# Picking one of the crystals that contain niobium by its minimum direct gap

We have 10 crystals that contain niobium. We want one with a minimum direct gap of 0.49 eV, give or take 0.10 eV. Each candidate is calculated separately with LDA in VASP. All structures had been relaxed in advance. That relaxation used PBE, a different method.

Here are the candidates with their mean atomic mass. These values are known in advance.

<table>
<tr><th>candidate</th><th>structure</th><th>mean atomic mass (u)</th></tr>
<tr><td>Li2TaNbS6</td><td>R3</td><td>48</td></tr>
<tr><td>LaNbO4</td><td>I4_1/a</td><td>49</td></tr>
<tr><td>NbPb2BiO6</td><td>Pmm2</td><td>81</td></tr>
<tr><td>TaNbN2</td><td>C2</td><td>75</td></tr>
<tr><td>Ta2NbBiO10</td><td>Amm2</td><td>59</td></tr>
<tr><td>K2TaNbO6</td><td>P4/mmm</td><td>45</td></tr>
<tr><td>Na2TaNbO6</td><td>R3</td><td>42</td></tr>
<tr><td>NaLiNb2O6</td><td>R32</td><td>31</td></tr>
<tr><td>Li2TaNbSe6</td><td>R3</td><td>76</td></tr>
<tr><td>Ta2NbSbO10</td><td>Amm2</td><td>53</td></tr>
</table>

Here is a useful pattern from earlier results. Among crystals that contain niobium, the minimum direct gap is mostly smaller when the mean atomic mass is higher. This guides the search.

Our first choice is K2TaNbO6. For it we obtain 1.81 eV. This result is too high. So we pick a crystal with a higher mean atomic mass. We choose Ta2NbBiO10, whose mean atomic mass is 59 u. It gives 1.13 eV. A straight line through the last two results puts the target at a mean atomic mass of about 72 u. Of the remaining candidates, TaNbN2 comes nearest (75 u), and it gives 0.48 eV. This crystal fits. The search is over.